We want to find the pressure that brings the lattice parameter c of Sr2HfTiO6 (P4/mmm) to 7.9972 Å, give or take 0.0040 Å, using PBE in Quantum ESPRESSO. Runs can be done at 0, 1.5, 3, 4.5 and 6 GPa, but not at any setting in between or beyond.

The search begins at 0 GPa, with a result of 8.0428 Å. The value we have is too high, and we know that pressure usually shortens the lattice parameters. That points us to 1.5 GPa. This run gives 8.0190 Å. A straight line through the last two runs reaches the target at about 2.9 GPa. The nearest available setting is 3 GPa, which gives 7.9962 Å. That falls close enough to 7.9972 Å, and the search is done.

For reference, here are all the runs in the order they were carried out.

| pressure (GPa) | c (Å) |
|---|---|
| 0 | 8.0428 |
| 1.5 | 8.0190 |
| 3 | 7.9962 |